The Debye temperature of 17 crystals that contain nickel is not yet known. One with 222.2 K, within 8.0 K, is wanted. They are calculated one at a time with SevenNet-0 in SevenNet.

The volume per atom of each candidate is known from earlier calculations. The table lists it.

```
candidate              volume per atom (Å³)
Ni2IrSi6 (P-3m1)                       14.1
In7Ni4Sb (R3m)                         20.0
NiCu3 (Cu3Au type)                     11.6
BeAl2Ni3 (P-3m1)                       11.1
CoNiRu2Si4 (Cmmm)                      12.0
NiBi2 (C2/m)                           23.9
NiCuIr2 (P-6m2)                        13.1
InNiCuPd (Pmmm)                        14.6
NiPtIr2Ge4 (Pm)                        15.7
CoNiCuRu (I-4m2)                       11.9
Ni3Ir (Pmm2)                           11.9
Ni2PdPtGe4 (Pm)                        15.1
Al3CoNiRh (P3m1)                       12.5
Co2NiPt (Pmmm)                         12.1
Co2NiPtSi4 (Pm)                        12.7
Fe2CoNi2Pt3 (Cmmm)                     12.9
TaNiSi (half-Heusler)                  14.9
```

Earlier results on crystals that contain nickel give a trend. Where the volume per atom is larger, the Debye temperature is mostly lower. The choice of candidate follows it.

First comes In7Ni4Sb, with a Debye temperature of 194.8 K. This is below the target. A candidate with a smaller volume per atom is needed, and NiPtIr2Ge4 (15.7 Å³) is chosen. It gives 209.8 K. By a straight line through the last two results, the target lies near a volume per atom of 12.1 Å³. Co2NiPt comes closest among the rest (12.1 Å³) and gives 360.9 K. A straight line through the last two results reaches the target at a volume per atom near 15.4 Å³. The closest candidate still left is Ni2PdPtGe4 (15.1 Å³), which gives 227.2 K. This crystal meets the target of 222.2 K. The search stops here.